Dependence of the minimum direct gap of Ta2O5 (Cmmm) on strain along [100] under uniaxial stress

A search was made for the strain along [100] under uniaxial stress that brought the minimum direct gap of Ta2O5 (Cmmm) to 2.668 eV, within 0.009 eV, using calculations with PBEsol in VASP 6.6.1. The calculations were restricted to 0, +1.5, +3 and +4.5 %, and no other settings were available.

Starting at 0 %, the calculation gave a value of 2.732 eV. Because the opening run sat at an extreme of the range and its result exceeded the target, the search continued from the one side left open. Setting +3 % was tried next and yielded 2.612 eV. A linear estimate put the target at approximately +1.6 %. The closest setting that could be used was +1.5 %, where the result was 2.670 eV. This value satisfied the tolerance set for the target, and the search finished after three runs in total.

Every run mentioned above appears in the following table, arranged in the order of execution.

| strain (%) | minimum direct gap (eV) |
|---|---|
| 0 | 2.732 |
| 3 | 2.612 |
| 1.5 | 2.670 |